Which of these 9 crystals of space group C2/c reaches a volume per atom of 17.0 Å³, within 0.5 Å³? Candidates are calculated singly with PBEsol in VASP.

Each candidate's mean atomic mass is available from the start:

| candidate | mean atomic mass (u) |
|---|---|
| Co4B3 | 38.3 |
| Zr2CN | 52.1 |
| Li3HF2 | 10.0 |
| MoP4 | 44.0 |
| LuAlSi2O7 | 33.6 |
| LiSbS2 | 48.2 |
| NaGaGe2O6 | 33.4 |
| Ba2ZnO3 | 64.7 |
| Cs3Bi2 | 163.3 |

For crystals of space group C2/c, earlier results show that those with a higher mean atomic mass mostly have a larger volume per atom, so the choice follows mean atomic mass.

The search begins with Zr2CN, giving 12.3 Å³. To bring the value up, we choose a higher mean atomic mass. Ba2ZnO3 has 64.7 u and gives 17.0 Å³. This crystal meets the tolerance and ends the search.